### Selecting from films that contain oxygen by electron affinity

Runs with vdW-DF-C09 in SIESTA are used to find a crystal with an electron affinity of 4.12 eV, within 0.09 eV. There are 10 films that contain oxygen to choose from, and they are calculated one at a time. The structures used here come from an earlier relaxation with PBEsol.

Previous calculations provide the band gap of all candidates. The table below lists them.

```json
[
  {"candidate": "HfO2(001)", "crystal structure": "Pbca", "film": "5.0 Å", "band gap (eV)": 3.2},
  {"candidate": "ZrHfO4(110)", "crystal structure": "I4_1/a", "film": "7.1 Å", "band gap (eV)": 3.5},
  {"candidate": "In2O3(100)", "crystal structure": "Pbcn", "film": "8.0 Å", "band gap (eV)": 1.2},
  {"candidate": "VSnO4(100)", "crystal structure": "Cmmm", "film": "6.5 Å", "band gap (eV)": 0.4},
  {"candidate": "LiHC2O2(010)", "crystal structure": "P-1", "film": "4.7 Å", "band gap (eV)": 2.8},
  {"candidate": "V2CdO6(010)", "crystal structure": "C2/m", "film": "5.3 Å", "band gap (eV)": 2.1},
  {"candidate": "TiO2(001)", "crystal structure": "I4_1/amd", "film": "7.2 Å", "band gap (eV)": 1.5},
  {"candidate": "Li3Al2GaO6(010)", "crystal structure": "C2/m", "film": "8.5 Å", "band gap (eV)": 3.4},
  {"candidate": "MgZn3O4(11-20)", "crystal structure": "P3m1", "film": "8.1 Å", "band gap (eV)": 1.8},
  {"candidate": "LiIO3(10-10)", "crystal structure": "P6_3", "film": "9.4 Å", "band gap (eV)": 3.7}
]
```

The choice of candidates is guided by earlier results. For films that contain oxygen, those with a larger band gap mostly have a smaller electron affinity. In2O3(100) is calculated first. It gives 4.70 eV. The value is above the target. The next candidate should have a larger band gap. MgZn3O4(11-20) has 1.8 eV, and it gives 4.08 eV. At 4.08 eV, MgZn3O4(11-20) is within the tolerance. The search stops here.